Using the unnamed code with PBEsol, we change the share of As replaced by P for Sc3B5As8 (Pm) until its volume per atom lies within 0.1 Å³ of 15.6 Å³. Only 0, 12.5, 50, 87.5 and 100 % are available as settings for the runs.

At 100 %, the first result is 14.3 Å³. The first run used an end setting of the range and its result was too low, so only settings on one side remain. The next is 50 %, which gives 15.6 Å³. That meets the target 15.6 Å³ within the tolerance. Search complete after two runs.